Minimum direct gap across crystals of 5 elements: locating a wanted value

We look for a crystal among 12 crystals of 5 elements with a minimum direct gap of 0.450 eV, to within 0.100 eV. Each candidate is calculated separately, using PBEsol in VASP 6.6.1. For each candidate, the mean nearest-neighbour distance is already available from earlier calculations. The values are as follows.

```
candidate             mean nearest-neighbour distance (Å)
K2Zr2Au2PN3 (Fmm2)                                   2.20
MgSiGeSnN4 (Cm)                                      1.85
KLaHfPbO6 (F-43m)                                    2.22
Mg5HgTe2Se3S (Cm)                                    2.58
Li2ZnGeSe2S2 (Fmm2)                                  2.32
NaLaHfTiO6 (F-43m)                                   2.11
CaZrHfPbO6 (F-43m)                                   2.22
KCaZrNbO6 (F-43m)                                    2.16
Na2GaH4ClO4 (P4/nmm)                                 1.39
K2La2SiC3O12 (Pm)                                    1.60
SrZrTiSnO6 (F-43m)                                   2.14
Mg3ZnTeSe2S (Amm2)                                   2.52
```

The search is guided by a trend seen in earlier results for crystals of 5 elements. Those with a larger mean nearest-neighbour distance mostly have a smaller minimum direct gap.

1. The search begins with MgSiGeSnN4, whose minimum direct gap is 1.575 eV.
2. Since the value is too high, we pick K2Zr2Au2PN3, whose mean nearest-neighbour distance is larger at 2.20 Å. The calculation gives 0.423 eV.

Since this matches 0.450 eV within the tolerance, the search ends with this crystal.